At which thickness of a film with (0001) faces does the electron affinity of Al2O3 (R-3c) reach 1.39 eV, within 0.03 eV? This is answered here by calculations with HSE06@PBE in GPAW 26.7.0. Structural relaxation was done beforehand, with PBEsol. For reference, the available settings are 4.3, 8.7, 13 and 17.4 Å, and no others.

We begin at 13 Å, which gives 1.33 eV. Since the result is too low and the direction is not yet known, the next run is at 8.7 Å. It yields 1.40 eV. The value is now close enough to 1.39 eV, and the search ends after two runs.